**Step by step: choosing the strain along [110] under uniaxial stress for a wanted minimum direct gap in PbTiO3 (P4mm)**

Using HSE06 in VASP 6.6.1, we will search for the strain along [110] under uniaxial stress at which the minimum direct gap of PbTiO3 (P4mm) comes to 3.982 eV, allowing a deviation of 0.020 eV. These calculations start from structures that had already been relaxed with r2SCAN. You cannot pick any value you like here. Runs are possible at -0.75, 0, +0.75 and +1.5 %, and at no other settings.

Our first try is at 0 %, and it gives 3.883 eV. Since the result is too low and a single run cannot show the direction, we try +0.75 % next, which gives 3.713 eV. Next, we draw a straight line through the last two points. It meets the target near −0.44 %, so we run at −0.75 %, the closest setting, and get 3.978 eV. Since this lies within the tolerance, no further runs are needed.